You vary the strain along [001] under uniaxial stress for RuSnPb2O6 (I4/m) until its volume per atom comes to 12.780 Å³ within 0.007 Å³. The calculations run in VASP with PBEsol. You can run the calculation only at -1.6, -0.8, 0, +0.8 and +1.6 %.

A first calculation at +0.8 % gives 12.889 Å³. The current value is too high. From physics we know that stretching a crystal usually gives it more volume, so -0.8 % is the sensible next choice. It yields 12.818 Å³. The last two runs, joined by a straight line, suggest about -1.66 %. The closest available choice is -1.6 %, and it yields 12.784 Å³. This lies within the tolerance, so the search stops.